### Screening crystals of two elements by band gap

Which of 8 crystals of two elements has a band gap of 9.718 eV, within 0.300 eV? You calculate the band gap for one candidate at a time with PBE0 in the unnamed plane-wave code. Before these calculations, another method, LDA, relaxed the structures. You start from the known mean atomic masses of the candidates, listed below.

| candidate | structure | mean atomic mass (u) |
|---|---|---|
| CO2 | P4_12_12 | 14.7 |
| SnO2 | P4_2/mnm | 50.2 |
| TiO2 | Fd-3m | 26.6 |
| InAs | wurtzite | 94.9 |
| SiO2 | P4_12_12 | 20.0 |
| InSb | wurtzite | 118.3 |
| InP | wurtzite | 72.9 |
| GeO2 | P4_12_12 | 34.9 |

Past results for crystals of two elements guide the search. In these crystals a higher mean atomic mass mostly means a smaller band gap.

The search begins with GeO2. The calculation yields a band gap of 6.272 eV. To raise the value, you take CO2, with a lower mean atomic mass (14.7 u), and obtain 9.801 eV. That matches the target of 9.718 eV, and the search ends after two runs.